# Search for the biaxial strain in the (100) plane that gives Pb4TeSeS2 (Pm) a target minimum direct gap

The search concerns Pb4TeSeS2 (Pm): which biaxial strain in the (100) plane gives a minimum direct gap of 0.59 eV, within 0.01 eV? It is carried out with rev-vdW-DF2 in VASP. Runs can be performed at the following settings only: 0, +0.75, +1.5 and +2.25 %.

A first run at 0 % gives 0.38 eV. An extreme setting was used first and produced a result below the target. Only one side of the range is left to search. +1.5 % gave 0.56 eV. Progress was made in the right direction, but more is needed. A run at +2.25 % gives 0.59 eV. With this, the target of 0.59 eV is matched within the tolerance. The search ends here.